The question addressed here is which strain along [111] under uniaxial stress yields a band gap of 1.67 eV for BaTiO3 (cubic perovskite), within 0.02 eV. It is answered by PBEsol calculations in Quantum ESPRESSO. The set of settings for which runs are possible is limited to -3.6, -2.4, -1.2 and 0 %.

The first calculation, at 0 %, gives 1.79 eV. A value that was too high was obtained at the extreme setting used first, so that only one side of the range was left to be searched. The calculation with −2.4 % gave 1.70 eV. A straight line through the last two results reaches the target at about −3.2 %. The nearest available setting, −3.6 %, gives 1.61 eV. The results for −3.6 % and −2.4 %, two adjacent settings, lie on either side of 1.67 eV, and both lie outside the tolerance. −2.4 % gives the closest value, 1.70 eV. A linear estimate between the two results places the target at about −2.8 %.